## Matching the mean nearest-neighbour distance of NaNbO3 (R-3) to a target by changing the thickness of a film with (10-11) faces

We search for the thickness of a film with (10-11) faces that brings the mean nearest-neighbour distance of NaNbO3 (R-3) to 1.9741 Å ± 0.0020 Å. All runs use PBE in the unnamed code. The choice of setting is limited to 4.5, 8.9, 13.4 and 17.9 Å.

We start at 8.9 Å. The result is 1.9655 Å. The result falls short of the target. With one point the direction is unknown, so we try 4.5 Å, which gives 1.9385 Å. The last step went the wrong way. The next run is at 17.9 Å, on the other side. It gives 1.9803 Å. Next is 13.4 Å, which lies between 8.9 Å and 17.9 Å, where the target is bracketed. It gives 1.9750 Å. That is close enough to 1.9741 Å. No further runs are needed.